This search concerned the pressure needed for NaI (rock salt) to reach a band gap of 3.71 eV, within 0.01 eV. The band gap was calculated with PW91, using GPAW 26.7.0. Only the settings 0, 0.5, 1 and 1.5 GPa were available for the runs.

The first run, at 0 GPa, gave 3.60 eV. At the outermost setting the value was too low. This left the settings on one side only, and of these 0.5 GPa was taken next. It gave 3.68 eV. The result had moved towards the target but fell short, and the next run, at 1.5 GPa, gave 3.82 eV. Because the target was enclosed by the results at 0.5 GPa and 1.5 GPa, the next run was made in between, at 1 GPa, giving 3.75 eV. No setting met the tolerance. The neighbouring settings 0.5 GPa and 1 GPa bracketed the target of 3.71 eV, and the nearer result came from 0.5 GPa, at 3.68 eV. Linear interpolation between them placed the target at about 0.71 GPa.